# Target volume per atom for CoNi2Pd3 (C2/m): search over strain along [001] under uniaxial stress

The aim is to find the strain along [001] under uniaxial stress at which CoNi2Pd3 (C2/m) has a volume per atom of 12.253 Å³, to within 0.008 Å³. Calculations use LDA in VASP. The setting can take the values -4.5, -3, -1.5 and 0 %, and runs at intermediate settings are not possible.

At 0 %, the first result is 12.380 Å³.

Setting -3 % is tried next and gives 12.258 Å³. The choice follows from the last result being too high, since stretching a crystal usually gives it more volume. That meets the target of 12.253 Å³ within the tolerance. The search ends after two runs.